At which biaxial strain in the (001) plane does the minimum direct gap of Al2Ga2InAs5 (Cm) reach 1.359 eV, within 0.010 eV? Calculations with r2SCAN+D3(BJ) in VASP answer this. All structures used here had first been relaxed with r2SCAN. Calculations can be done at -2, -1, 0, +1 and +2 % and at no other setting.

The search begins at 0 %, with a result of 1.277 eV.

Too low as it stands, the result leaves the direction open, so a second run is made at +1 %, giving 1.217 eV.

The last two runs, joined by a straight line, point to about −1.4 %. At −1 %, the nearest setting available, the result is 1.325 eV.

A linear estimate from the last two runs puts the target at about −1.6 %. The nearest available setting, −2 %, gives 1.361 eV.

This agrees with 1.359 eV to within the tolerance, and the search is complete.

The table below lists every run described above, in the order in which it was made.

| strain (%) | minimum direct gap (eV) |
|---|---|
| 0 | 1.277 |
| 1 | 1.217 |
| −1 | 1.325 |
| −2 | 1.361 |